Effect of share of P replaced by As on the Debye temperature of InP (zinc blende)

The share of P replaced by As at which InP (zinc blende) attains a Debye temperature of 281 K, within 3 K, is sought through calculations with MACE-MPA-0 in MACE 0.3.16. The runs are restricted to 0, 25, 50, 75 and 100 %.

Initially, at 100 %, the value is 212 K. With the first run at the end of the range already too low, the remaining candidates lie on one side. Of these, 50 % comes next and gives 243 K. Going further in the same direction, the run at 25 % gives 260 K. A further step, to 0 %, yields 280 K. As this lies within the tolerance, no further runs are needed. The search took four runs.